**Setting the biaxial strain in the (100) plane to reach a chosen band gap in CsLuS2O8 (C2/m)**

For CsLuS2O8 (C2/m), we search for the biaxial strain in the (100) plane that brings the band gap to 5.594 eV. A result within 0.005 eV counts as a match. The method is PBE+D3, and the program is GPAW. The crystal structures were relaxed with PBE before these calculations. The runs are limited to 0, +0.5, +1 and +1.5 %.

At +1.5 %, the first run gives 5.530 eV. The search started at one end of the range, and the result was too low. That leaves only the settings on one side. I chose +1 % for the next run. The result was 5.564 eV. A straight line through the last two runs reaches the target at about +0.56 %. The nearest setting we can use is +0.5 %. It gives 5.595 eV. This is within the tolerance, and the search is finished.

Every run from the steps above appears in the table below, with the first run at the top.

```
strain (%)  band gap (eV)
1.5                 5.530
1                   5.564
0.5                 5.595
```